This search addresses the strain along [010] under uniaxial stress at which ZrHf3N4 (Imm2) attains a density of 11.957 g/cm³ (tolerance 0.020 g/cm³), using SIESTA 5.4.2 at the PBE level. Only the settings -2, -1, 0, +1 and +2 % were accessible to the calculations.

The first run, at +1 %, gives 11.814 g/cm³. The value obtained so far was too low. Since stretching a crystal usually lowers its density, the search was moved to -1 %, where 11.965 g/cm³ was obtained. The tolerance is therefore satisfied, and the search was completed after two runs.